I sought, among 14 crystals of space group I4/mmm, a crystal with a density of 6.23 g/cm³ within 0.50 g/cm³. The density was computed with PBE in GPAW, one candidate at a time. The table below gives the mean atomic mass of every candidate, which was known before the search began.

| candidate | mean atomic mass (u) |
|---|---|
| TiGa8 | 67.29 |
| Ca2ZnN2 | 34.71 |
| SrCr2As2 | 68.29 |
| MoSn2 | 111.12 |
| Y2ScAlN4 | 38.22 |
| Cu3Ir | 95.71 |
| LuAg2 | 130.24 |
| NiCuIr2 | 126.67 |
| Ag | 107.87 |
| TlPd3 | 130.91 |
| BaRu2P2 | 80.28 |
| NbRe2 | 155.11 |
| Na3BrCl2 | 36.63 |
| K2NaMnF6 | 27.01 |

For crystals of space group I4/mmm, previous results indicate that the density is mostly higher when the mean atomic mass is higher. This tells me which candidate to take next.

The search starts with Ag. Its density is 9.98 g/cm³. Too high. The next choice is therefore SrCr2As2, with a lower mean atomic mass of 68.29 u. Its result is 5.62 g/cm³. From the last two results, a linear estimate gives a mean atomic mass of about 73.83 u for the target. The candidate left with the closest mean atomic mass is BaRu2P2 (80.28 u), and it gives 6.60 g/cm³. That matches the target of 6.23 g/cm³, and the search among the crystals is complete.